To establish the thickness of a film with (11-20) faces at which the ionisation energy of GaInP2 (P3m1) equaled 6.09 eV to within 0.02 eV, a series of HSE06@PBE calculations was run in GPAW. Prior to these calculations, the structures were relaxed with r2SCAN. Only the settings 4, 6, 8 and 10 Å were available for the calculations.

A first calculation was performed at 8 Å and yielded 5.82 eV.

As the value lay below the target and its dependence on the setting was not yet known, a second point at 4 Å was calculated. It gave 6.10 eV. This met the target of 6.09 eV within the tolerance, completing the search after two runs.